## Matching a wanted maximum zone-centre phonon frequency without LO shift within crystals that contain boron: a computational search

Among 10 crystals that contain boron, we look for a maximum zone-centre phonon frequency without LO shift of 911.93 cm⁻¹, allowing 20.00 cm⁻¹. Candidates are calculated one after another with MACE-MPA-0 in MACE 0.3.16.

Each candidate's mean atomic mass is already available, as shown below.

| candidate | mean atomic mass (u) |
|---|---|
| Ta6WB7 (C2/m) | 96 |
| LiBTe2 (R3m) | 68 |
| VMnB4 (Pmmm) | 25 |
| Mg3InB (Pm-3m) | 40 |
| Ga3In4BN8 (Pm) | 49 |
| Fe2PtRhB4 (Pm) | 57 |
| ZrHfB2 (P4/mmm) | 73 |
| InB3P4 (P-4m2) | 34 |
| MnFeB2 (P2_1/m) | 33 |
| MnFe2NiB4 (Pm) | 34 |

Earlier results for crystals that contain boron show that those with a higher mean atomic mass mostly have a lower maximum zone-centre phonon frequency without LO shift, which guides our choice among them. Starting with MnFe2NiB4, we obtain a maximum zone-centre phonon frequency without LO shift of 705.95 cm⁻¹. The result is below the target. Next is VMnB4, with a lower mean atomic mass of 25 u, giving 905.96 cm⁻¹. This is the crystal we were after, which completes the search.